MgPbS2 (P3m1): finding the pressure that gives a target band gap

This study searches for the pressure that brings the band gap of MgPbS2 (P3m1) to 2.24 eV, to within 0.03 eV, using GLLB-SC calculations in GPAW 26.7.0. All crystals were first relaxed with r2SCAN, and the calculations were then performed on the relaxed structures. Only the settings 0, 2, 4 and 8 GPa were available for the runs.

The first run, at 8 GPa, gives 1.92 eV. The opening run sat at one end of the available settings, and the value it produced was too low. The remaining candidates all lie on one side, so 2 GPa comes next. Its result is 2.39 eV. According to a straight line through the previous two runs, the target lies at about 3.9 GPa. At 4 GPa, the setting closest to this, the calculation gives 2.22 eV. The value is close enough to the target, and the search ends after three runs.